Which of 10 crystals that contain iodine has a band gap of 5.9 eV, within 0.2 eV? The band gap is calculated with G0W0@PBE in ABINIT, one candidate at a time. Crystal structures were taken from earlier r2SCAN relaxations.

The mean atomic mass of each candidate is known in advance:

| candidate | mean atomic mass (u) |
|---|---|
| CsICl2 (R-3m) | 83 |
| KI (rock salt) | 83 |
| K2IBr (P4/mmm) | 71 |
| LiI (rock salt) | 67 |
| CsSnI2Br (P4/mmm) | 117 |
| K2ICl (P4/mmm) | 60 |
| CsPbICl2 (P4/mmm) | 108 |
| KICl2 (R-3m) | 59 |
| AgI (zinc blende) | 117 |
| KI (CsCl type) | 83 |

Earlier results show a trend for crystals that contain iodine. Those whose mean atomic mass is higher mostly have a smaller band gap, and this guides the selection.

First, CsICl2 is calculated. Its band gap is 4.5 eV.

Below target, so the search moves to LiI, with a lower mean atomic mass (67 u), and obtains 5.9 eV.

This value matches the target of 5.9 eV within the tolerance, so the search ends with this crystal.